## Finding the right defect formation energy among germanium vacancies in crystals that contain germanium

We have 11 germanium vacancies in crystals that contain germanium to choose from. We want one with a defect formation energy of 2.06 eV, give or take 0.30 eV. Each candidate is calculated in turn with SevenNet-l3i5 in SevenNet 0.13.0. We already know the outward shift of the neighbours of each candidate from earlier calculations:

```json
[
  {"candidate": "Ge", "crystal structure": "diamond", "defect": "Ge vacancy, cell of 31 atoms", "mean outward shift of neighbours (Å)": -0.42},
  {"candidate": "HfTiSiGe", "crystal structure": "Pm", "defect": "Ge vacancy (next to 3 Hf, 2 Si and 4 Ti), cell of 31 atoms", "mean outward shift of neighbours (Å)": -0.04},
  {"candidate": "Pt6SiGe2", "crystal structure": "P-62m", "defect": "Ge vacancy, cell of 26 atoms", "mean outward shift of neighbours (Å)": 0.00},
  {"candidate": "Si5Ge6Sn", "crystal structure": "Pm", "defect": "Ge vacancy (site 5 of 6), cell of 23 atoms", "mean outward shift of neighbours (Å)": -0.27},
  {"candidate": "Si3Ge11", "crystal structure": "Cm", "defect": "Ge vacancy (site 1 of 11), cell of 41 atoms", "mean outward shift of neighbours (Å)": -0.35},
  {"candidate": "GeSnO4", "crystal structure": "Cmmm", "defect": "Ge vacancy, cell of 23 atoms", "mean outward shift of neighbours (Å)": 0.16},
  {"candidate": "Si2GeN4", "crystal structure": "Imma", "defect": "Ge vacancy, cell of 27 atoms", "mean outward shift of neighbours (Å)": 0.09},
  {"candidate": "Si3GeO8", "crystal structure": "P2/m", "defect": "Ge vacancy, cell of 47 atoms", "mean outward shift of neighbours (Å)": 0.07},
  {"candidate": "TiGeO4", "crystal structure": "Cmmm", "defect": "Ge vacancy, cell of 23 atoms", "mean outward shift of neighbours (Å)": 0.19},
  {"candidate": "SiGe3N4O2", "crystal structure": "P1", "defect": "Ge vacancy (site 3 of 3), cell of 29 atoms", "mean outward shift of neighbours (Å)": -0.02},
  {"candidate": "Ge3N4", "crystal structure": "I-43d", "defect": "Ge vacancy, cell of 27 atoms", "mean outward shift of neighbours (Å)": 0.05}
]
```

Earlier results for germanium vacancies in crystals that contain germanium link the two properties: a larger outward shift of the neighbours mostly comes with a higher defect formation energy. This holds for germanium vacancies in crystals that contain germanium, and we use it to guide the choice.

We begin with the Ge vacancy in Si5Ge6Sn and get 2.61 eV.

We are above the target. So we look for a smaller outward shift of the neighbours. The Ge vacancy in Si3Ge11, at −0.35 Å, gives 2.13 eV.

That is close enough to 2.06 eV. This crystal is the one we wanted.